This search covers 11 crystals of space group P3m1 that contain chlorine. The goal is a minimum direct gap of 7.79 eV, within 0.30 eV. Candidates are calculated one at a time with GLLB-SC in GPAW. The atomic positions and cells had already been relaxed with PBE+D3(BJ). The mean atomic mass is already known for each candidate. The table lists it.

```
candidate  mean atomic mass (u)
SnNCl                        56
CuBiSbCl                    107
Bi2Te2ICl                   139
Sc2Te2ICl                    85
CaClF                        32
Cd2BrCl3                     69
ZrPCl                        53
Sb2Te2ICl                   110
Zn2BrCl3                     53
As2Te2ICl                    95
Mg2BrCl3                     39
```

For crystals of space group P3m1 that contain chlorine, earlier results link two properties. A higher mean atomic mass mostly comes with a smaller minimum direct gap. We pick candidates with this in mind.

The first calculation is for CuBiSbCl. It gives 1.18 eV. The last result is too low. We therefore try CaClF, whose mean atomic mass of 32 u is lower. This gives 8.83 eV. By a straight line through the last two results, we need a mean atomic mass of about 42 u. Mg2BrCl3 has 39 u, the nearest value left. Its result is 7.93 eV. This is the crystal we were looking for. The search stops here.